The runs below search 10 crystals that contain palladium for one whose Fermi velocity is 5.17 ×10⁵ m/s, allowing 0.10 ×10⁵ m/s either way. Each run covers one candidate and uses PBE in Quantum ESPRESSO.

The table below lists the volume per atom of each candidate, taken from earlier calculations.

| candidate | volume per atom (Å³) |
|---|---|
| Ni2PdPt (P4/mmm) | 13.33 |
| FePd (R-3m) | 14.00 |
| Ni2PdPt (P4mm) | 13.30 |
| Pd2Pt (Immm) | 15.37 |
| NiPdSiGe (Pmm2) | 14.00 |
| MnCoPdPt (Pmm2) | 14.12 |
| Li2Pd (R3m) | 15.76 |
| TaPd3 (I4/mmm) | 15.57 |
| ScInPd2 (Heusler) | 17.89 |
| PdTe2 (CdI2 type) | 25.33 |

Within crystals that contain palladium, previous results show a link between the two properties: a larger volume per atom mostly means a higher Fermi velocity. The next candidate is chosen with this in mind.

For the first candidate, MnCoPdPt, the calculation gives 3.04 ×10⁵ m/s. The last result is too low, so a crystal with a larger volume per atom is next: ScInPd2, whose volume per atom is 17.89 Å³. It gives 6.39 ×10⁵ m/s. By a linear estimate from the last two results, the target corresponds to a volume per atom near 16.52 Å³. The closest remaining candidate is Li2Pd (15.76 Å³), which yields 7.78 ×10⁵ m/s. Contrary to the rule of thumb, Li2Pd moved the result away from the target. The volume per atom alone does not decide the outcome, and the search goes on. To bring the result down, the search picks a crystal with a smaller volume per atom: Pd2Pt (15.37 Å³). It gives 2.73 ×10⁵ m/s. That is below the target. The next candidate therefore has a larger volume per atom: TaPd3, at 15.57 Å³, which gives 5.20 ×10⁵ m/s. This crystal meets the target of 5.17 ×10⁵ m/s, which ends the search.